**Determination of the biaxial strain in the (0001) plane at which Si (R-3) attains a target strain normal to the plane**

The biaxial strain in the (0001) plane at which the strain normal to the plane of Si (R-3) reaches -1.01 %, within 0.10 %, was sought by calculations at the PBE level with VASP 6.6.1. Calculations can be performed only at the following settings: -2, -1, +1 and +2 %.

At -1 %, a value of 0.58 % was obtained in the first run.

So far the result is too high. It is known that a crystal that is stretched in a plane usually gets thinner across it. Accordingly, +1 % is chosen as the next setting, and -0.55 % is obtained.

A linear estimate from the two most recent runs gives about +1.8 %. Since +2 % is the nearest available setting, it was used. The result was -1.06 %.

The tolerance is met, and the search is concluded with three runs in total.

In the table below, each run described above is given in the order of execution.

| strain (%) | normal strain (%) |
|---|---|
| -1 | 0.58 |
| 1 | -0.55 |
| 2 | -1.06 |